Search among crystals that contain aluminium for a wanted effective hole mass

Here the question is which of 11 crystals that contain aluminium reaches an effective hole mass of 0.159 mₑ within 0.020 mₑ, answered by calculating one candidate at a time with HLE17 in VASP. The geometries used here come from an earlier relaxation with r2SCAN.

Listed below is the band gap for each candidate, as known from earlier calculations.

| candidate | structure | band gap (eV) |
|---|---|---|
| AlGa2In2P5 | R3m | 1.27 |
| Al2GaSbAs2 | I-4m2 | 1.14 |
| Al2GaAs2P | I-4m2 | 1.96 |
| Al2PN | Pmc2_1 | 1.30 |
| Sc2AlIn2N5 | R-3m | 1.81 |
| AlIn2As2P | Cm | 0.91 |
| Al2GaBiAs2 | I-4m2 | 0.38 |
| Al4P3N | Amm2 | 0.48 |
| AlInAsP | P3m1 | 1.11 |
| ScAlSb2O6 | R3m | 3.96 |
| Al3Ga2As4P | Imm2 | 1.75 |

Among crystals that contain aluminium, a larger band gap has mostly gone with a larger effective hole mass in earlier results, and the choice of candidates follows this trend.

1. The search opens with AlGa2In2P5, whose effective hole mass comes out at 0.281 mₑ.
2. Too high. A crystal with a smaller band gap is chosen, AlInAsP (1.11 eV), and gives 0.231 mₑ.
3. As the value is above the target, AlIn2As2P is chosen next for its smaller band gap of 0.91 eV, and it gives 0.172 mₑ.

The search thus ends with this crystal, which meets the target within the tolerance.